Adjusting the biaxial strain in the (0001) plane to bring VCr3Si4 (R3) to a target volume per atom

At what biaxial strain in the (0001) plane does the volume per atom of VCr3Si4 (R3) reach 11.81 Å³, within 0.02 Å³? To be settled by LDA calculations in SIESTA 5.4.2. The available settings are 0, +0.8, +1.6 and +2.4 %. No runs are possible between or beyond them.

At +1.6 % the result is 12.05 Å³.

The result is too high, and stretching a crystal usually gives it more volume. Moved to 0 % accordingly, which gives 11.81 Å³.

Inside the tolerance, so search finished. Total: two runs.